### A search of crystals of three elements for a target band gap

The task is to find, among 14 crystals of three elements, a crystal whose band gap is 0.44 eV, allowing a deviation of 0.06 eV. We calculate the candidates one after another with PBE+D3 in VASP.

Earlier calculations have already given the formation energy of every candidate. These values are collected in the following table.

| candidate | structure | formation energy (eV/atom) |
|---|---|---|
| CaMg4O5 | Immm | −2.799 |
| Zn2PCl | P3m1 | −0.457 |
| GaAl3As4 | P-43m | −0.449 |
| Mg3ZnSe4 | Cmmm | −1.082 |
| GaInSe2 | P6_3mc | −0.543 |
| LiAsSe2 | P4/mmm | −0.516 |
| InBP2 | P3m1 | 0.132 |
| CaIn2Si2 | P4mm | 0.052 |
| B2PN | P-6m2 | 0.131 |
| Zn2SeS | P-4m2 | −0.783 |
| Mg3ZnS4 | Cmmm | −1.298 |
| AlB3As4 | P-6m2 | 0.652 |
| In2SeS | P-6m2 | −0.560 |
| Al3SbAs2 | I-4m2 | −0.343 |

It helps to know a trend seen in earlier results for crystals of three elements: a higher formation energy usually comes with a smaller band gap. We rely on this trend when picking candidates.

Our starting candidate is GaInSe2, whose band gap is found to be 0.31 eV.

Because this is too low, the next run is for In2SeS, a crystal with a lower formation energy (−0.560 eV/atom). It yields 0.45 eV.

This crystal therefore meets the target of 0.44 eV, and the search is complete. It took two runs.